The question is simple to state: what share of Cu replaced by Pd gives Cu3Ag3Sn2 (Pmm2) a volume per atom of 16.759 Å³, to within 0.030 Å³? Calculations with r2SCAN in the unnamed plane-wave code provide the answer. I can only run the calculation at the following settings: 0, 33.3, 50, 83.3 and 100 %.

A run at 100 % comes first, and it yields 17.196 Å³. My first run used a setting at the end of the range, and its value came out too high. Only settings on one side remain, so I try 83.3 % next, which gives 17.094 Å³.

A straight line through the last two runs reaches the target at about 28 %. The nearest setting available is 33.3 %, which gives 16.768 Å³. That meets the tolerance, and the search is complete.